This section determines, by PBEsol calculations in VASP, the biaxial strain in the (001) plane for which the minimum optical phonon frequency of CaF2 (fluorite) is 258 cm⁻¹, within 1 cm⁻¹. No settings other than -1.5, -1, -0.5 and 0 % are accessible to calculation.

A first calculation at 0 % gives a value of 254 cm⁻¹. The value from the first run was too low, and that run already used an extreme setting. So the search can only go one way. −1 % comes next and gives 263 cm⁻¹. A linear estimate from the last two runs places the target near −0.44 %. The closest available setting is −0.5 %, which gives 259 cm⁻¹. As this is within the tolerance of the target value, no further runs were made. The search required three runs.